For SiSn3 (P-4m2), the aim is a density of 5.30 g/cm³, within 0.01 g/cm³. The biaxial strain in the (100) plane is varied, and each setting is calculated with PET-OMAD-S in UPET 0.3.1. No settings other than -4.5, -3, -1.5 and 0 % can be run.

At 0 %, the first calculation gives 5.20 g/cm³.

Because stretching a crystal usually lowers its density, the search can respond to a value that is too low in a definite way. It continues with -1.5 %. That run gives 5.30 g/cm³.

The target of 5.30 g/cm³ is thus met within the tolerance. The search ends after two runs.